We have 9 crystals that contain zirconium and want one with an elastic constant C13 of 143.75 GPa, give or take 2.00 GPa. Each candidate gets its own rigid-ion Morse calculation in LAMMPS. From earlier calculations, the mean nearest-neighbour distance of each candidate is known. The values are as follows.

| candidate | structure | mean nearest-neighbour distance (Å) |
|---|---|---|
| Ba3Zr2SnO9 | P4/mmm | 2.251 |
| ZrZn2GeO6 | R3 | 1.942 |
| Zr2SiGeO8 | I-4m2 | 1.726 |
| Ba2SrZr3O9 | P4/mmm | 2.261 |
| Sr2ZrSnO6 | P4/m | 2.178 |
| ZrMn2SnO6 | R3 | 2.073 |
| ZrNiO3 | R-3 | 2.070 |
| Ba2ZrGeO6 | P4/mmm | 2.140 |
| Sc4Zr3O12 | R-3 | 2.077 |

Earlier data on crystals that contain zirconium suggest that the mean nearest-neighbour distance and the elastic constant C13 move apart: a larger mean nearest-neighbour distance mostly comes with a lower elastic constant C13. The choice of candidates follows this. Ba2SrZr3O9 goes first, with an elastic constant C13 of 79.12 GPa. That is too low, so we pick a crystal with a smaller mean nearest-neighbour distance: ZrZn2GeO6, with 1.942 Å. It gives 145.02 GPa. The result meets the target of 143.75 GPa, so this crystal is the answer.